# Finding the biaxial strain in the (001) plane that gives YZn (CsCl type) a chosen in-plane stress

For YZn (CsCl type) I look for the biaxial strain in the (001) plane at which the in-plane stress comes to 2.248 GPa, within 0.200 GPa, using r2SCAN calculations in the unnamed plane-wave code. I can only run the calculation at -2, -1, +1 and +2 %, so I will restrict the search to these settings.

I begin at +1 %, which gives 1.061 GPa.

The current result is too low. I use the fact that more stretching needs more tensile stress, so +2 % is the natural next step. It gives 2.144 GPa. That is within the tolerance, so I stop here.